Screening films that contain hafnium for a target density of states near the Fermi level

The aim is to find which of 14 films that contain hafnium has a density of states near the Fermi level of 1.6 states/eV per atom, within 0.1 states/eV per atom. The density of states near the Fermi level is calculated with PBEsol in GPAW, one candidate at a time.

The mean nearest-neighbour distance of each candidate is known from earlier calculations:

```
candidate            crystal structure                     film  mean nearest-neighbour distance (Å)
HfTaSi2(11-20)                    R-3m                    3.7 Å                                 2.47
HfMoSi(001)                       Pnma                    8.1 Å                                 2.56
HfW(110)                     CsCl type                   14.0 Å                                 2.78
HfTi2Ta2Si2Ge2(001)                  –  13 Å, Ti at the surface                                 2.63
Zr2HfN3(10-10)                   P-3m1                    5.5 Å                                 2.07
ZrHf2C3(10-10)                   P-3m1                   11.3 Å                                 2.21
Y5Hf2B14(11-20)                      –  12 Å, Hf at the surface                                 2.06
Hf3Ge2(100)                     P4/mbm                   14.2 Å                                 2.69
HfNbC2(10-10)                     R-3m                    5.5 Å                                 2.06
HfGaCo(10-10)                    P-62m                    6.0 Å                                 2.48
HfTi3(0001)                   P6_3/mmc                    9.3 Å                                 2.76
HfWTe8(100)                       P422                    6.5 Å                                 2.82
HfVSi(100)                      P4/nmm                    7.2 Å                                 2.55
Zr3Hf(0001)                   P6_3/mmc                    7.6 Å                                 3.05
```

In films that contain hafnium, earlier results link a larger mean nearest-neighbour distance mostly to a higher density of states near the Fermi level. This trend guides which candidate comes next. ZrHf2C3(10-10) comes first and gives 0.5 states/eV per atom. Too low, so we move to a larger mean nearest-neighbour distance: HfWTe8(100), with 2.82 Å, gives 0.7 states/eV per atom. The value is below the target. A candidate with a larger mean nearest-neighbour distance, Zr3Hf(0001) at 3.05 Å, gives 1.6 states/eV per atom. The result is within tolerance, and the search ends with this crystal after three runs.